# Screening of crystals of the Cu3Au type for a target value of elastic constant C12

Among 9 crystals of the Cu3Au type, a crystal with an elastic constant C12 of 50 GPa ± 7 GPa is sought. Candidates are calculated one after another using SIESTA at the LDA level. The formation energy of each candidate is known from earlier calculations and is listed below.

| candidate | formation energy (eV/atom) |
|---|---|
| Fe3Sn | 0.151 |
| FeNi3 | -0.068 |
| PtW3 | -0.042 |
| Mg3Bi | -0.165 |
| NbZn3 | -0.192 |
| GaAu3 | -0.064 |
| AgAu3 | -0.046 |
| Mg3P | -0.182 |
| Mg3Sn | -0.187 |

Among crystals of the Cu3Au type, a higher formation energy has mostly been found together with a higher elastic constant C12 in earlier results, and the search is guided accordingly.

1. Starting with AgAu3, a value of 162 GPa was obtained.
2. Since the value was above the target, Mg3P was tried next, with a lower formation energy of -0.182 eV/atom. The result was 47 GPa.

The value falls within the tolerance, so the search was stopped at this crystal.